**Tuning the in-plane stress of CuSn (NiAs type) by biaxial strain in the (0001) plane**

For CuSn (NiAs type), the biaxial strain in the (0001) plane is sought at which the in-plane stress equals -2.43 GPa to within 0.40 GPa. The runs use PBEsol in the unnamed plane-wave code. Calculations can be done at -2.4, -1.2, +1.2 and +2.4 % and at no other setting.

At +2.4 %, the first run gives 4.35 GPa. It is known that more stretching needs more tensile stress. With the current value too high, the search continues at -1.2 %, which yields -2.37 GPa. This agrees with -2.43 GPa to within the tolerance, and the search is complete.